# Tuning the volume per atom of P (black phosphorus) by biaxial strain in the plane normal to [001]

For P (black phosphorus), the biaxial strain in the plane normal to [001] is varied until the volume per atom is within 0.07 Å³ of 15.15 Å³. The runs use PBEsol in the unnamed code. The available settings are limited to -4.94, -0.38, 0, +0.35, +3.61 and +3.72 %.

The first run, at 0 %, gives 15.86 Å³.
The value so far is too high. Since stretching a crystal usually gives it more volume, the next setting is −4.94 %, which gives 15.15 Å³.
This meets the target: at −4.94 %, the result is 15.15 Å³, after two runs in total.